# Finding the thickness of a film with (010) faces at which ZnSiN2 (Pna2_1) has a given mean nearest-neighbour distance

The task is to find the thickness of a film with (010) faces at which ZnSiN2 (Pna2_1) has a mean nearest-neighbour distance of 1.790 Å. A deviation of 0.002 Å is allowed. Each run is a calculation with MACE-MPA-0, done in MACE. The runs can be done at 6.2, 9.4, 12.5 and 15.6 Å. No other settings are possible.

Start with 6.2 Å. The calculation returns 1.768 Å.

Step 2. The value from the first run is too low. That run used an end setting, so all remaining settings lie on one side of it. We take 9.4 Å next. The result is 1.791 Å. That is within the tolerance, and no further run is needed.